Goal: among 8 crystals of space group R3c, find one with a c/a ratio of 2.658 (tolerance 0.009). Each candidate is calculated separately in the unnamed plane-wave code at the PBEsol level. Listed below is the mean atomic mass of every candidate, known in advance.

```
candidate,mean atomic mass (u)
AlBiO3,56.79
TiZnO3,32.25
ZnSnO3,46.42
LiOsO3,49.03
LiNbO3,29.57
LiTaO3,47.18
SnTeO3,58.86
PbZrO3,69.28
```

Among crystals of space group R3c, a higher mean atomic mass mostly goes with a smaller c/a ratio, according to earlier results. The choice follows this.

Beginning with LiNbO3 gives 2.692.

To bring the value down, TiZnO3 is chosen (mean atomic mass 32.25 u, higher). Result: 2.705.

The result for TiZnO3 moved away from the target, against the rule of thumb. So the mean atomic mass is not all that counts. Since the value is too high, a crystal with a higher mean atomic mass is chosen next. This is ZnSnO3, with 46.42 u, and it gives 2.654.

This crystal fits the target, and the search ends after three runs.